## Identification of a crystal of prescribed mean nearest-neighbour distance among crystals of two elements

For 16 crystals of two elements, the mean nearest-neighbour distance is computed one by one with AM05 using VASP 6.6.1, until a value of 2.461 Å within 0.020 Å is found.

The following table gives the mean atomic mass, already known, for every candidate.

| candidate | structure | mean atomic mass (u) |
|---|---|---|
| ScCu | CsCl type | 54.3 |
| CrN | WC type | 33.0 |
| AlNi | P4/mmm | 42.8 |
| GaNi3 | Cu3Au type | 61.5 |
| ZrC | zinc blende | 51.6 |
| V2In | I4/mmm | 72.2 |
| PtSb | NiAs type | 158.4 |
| Mn3Ge | P6_3/mmc | 59.4 |
| NbMo | CsCl type | 94.4 |
| CaSn3 | Cu3Au type | 99.1 |
| HfO2 | fluorite | 70.2 |
| Cr2Al | I4/mmm | 43.7 |
| ZnS | P6_3mc | 48.7 |
| V3Sn | Pm-3n | 67.9 |
| Zn3Sb2 | Pn-3m | 87.9 |
| Mo3B2 | P4/mbm | 61.9 |

For crystals of two elements, a larger mean nearest-neighbour distance has mostly been found together with a higher mean atomic mass in earlier results, and candidates are chosen on this basis.

A first calculation is made for ZnS, giving 2.326 Å. Since the result is too low, a higher mean atomic mass is required. The candidate GaNi3 (61.5 u) gives 2.492 Å. A straight line through the last two results puts the target at a mean atomic mass of about 59.1 u. Of the candidates left, Mn3Ge comes nearest, at 59.4 u. It gives 2.474 Å. The search is ended here, since this crystal is the one sought. It was found after three runs.